Which of 11 crystals that contain magnesium has a volume per atom of 25.20 Å³, within 0.60 Å³? The volume per atom is computed one candidate at a time with optB88-vdW in SIESTA 5.4.2. Candidates and their known mean atomic mass:

| candidate | mean atomic mass (u) |
|---|---|
| Mg3As2 (C2/m) | 44.6 |
| MgTe (wurtzite) | 76.0 |
| MgO (wurtzite) | 20.2 |
| MgSe (wurtzite) | 51.6 |
| Mg2VGaP4 (I-4) | 36.6 |
| Mg5Se2S3 (R3m) | 37.6 |
| Mg5TeSe2S2 (I-4m2) | 47.1 |
| Mg4SiSnO8 (F-43m) | 26.6 |
| Mg3HgSeS3 (P3m1) | 56.1 |
| BaMgFeH6 (F-43m) | 24.8 |
| Mg2SnO4 (spinel) | 33.0 |

Among crystals that contain magnesium, those with a higher mean atomic mass have mostly had a larger volume per atom in earlier results. That guides which candidate to try.

Starting with Mg4SiSnO8: 10.81 Å³. As the value fell short of the target, Mg3HgSeS3, whose mean atomic mass is higher at 56.1 u, was calculated next and gave 25.10 Å³. This crystal fits, so the search stops.